CuAgCl2 (P3m1): finding the pressure that gives the wanted volume per atom

The task: find the pressure at which CuAgCl2 (P3m1) has a volume per atom of 21.9 Å³, within 0.2 Å³. We use PBE in VASP 6.6.1 for each run. The calculations can be done at 0, 2, 4 and 6 GPa. No other settings are available.

The first try is at 4 GPa, and it gives 20.9 Å³. The last value was too low. Since pressure lowers the volume per atom, the right move is toward 0 GPa. The result there is 23.2 Å³. Using a straight line through the last two runs, we expect the target near 2.3 GPa. The closest setting is 2 GPa, and it gives 22.0 Å³. Good, that is within the tolerance. No more runs are needed.